Among 9 crystals of space group C2 that contain chlorine, we look for one with a band gap of 1.8 eV, within 0.1 eV. Each candidate is calculated in turn with PBE+D3(BJ) in VASP. Previous calculations supply the following values of formation energy:

| candidate | formation energy (eV/atom) |
|---|---|
| SiSnPb2Cl12 | −1.13 |
| TiCdCl6 | −1.44 |
| Zn2GeP2Cl2 | −0.29 |
| NiRhCl6 | −0.67 |
| TiBr2Cl2 | −1.52 |
| Nb2BiSbCl16 | −1.21 |
| NiOsCl6 | −0.59 |
| NiRuCl6 | −0.66 |
| TaNbCl8 | −1.40 |

Within crystals of space group C2 that contain chlorine, earlier results link a higher formation energy to a smaller band gap in most cases. This points the search to the next candidate.

Starting with TaNbCl8, we obtain a band gap of 1.0 eV.

The result is below the target. We turn to TiBr2Cl2, whose formation energy is lower at −1.52 eV/atom, and obtain 1.7 eV.

The search stops here, since this crystal meets the requirement. It took two runs.